The question is which share of Nb replaced by Ta brings the density of Nb4AsP3 (Cm) to 10.43 g/cm³, within 0.20 g/cm³. Calculations with r2SCAN in VASP 6.6.1 answer it. The set of possible settings is limited to 0, 25, 50, 75 and 100 %.

The search starts at 25 %. The result is 8.00 g/cm³. Too low. A probe at 0 % is needed to find the direction. It yields 6.86 g/cm³. A straight line through the last two results points to roughly 78 %. The next run uses 75 %, the nearest setting. It yields 10.30 g/cm³. The value falls inside the tolerance. The search took three runs in all.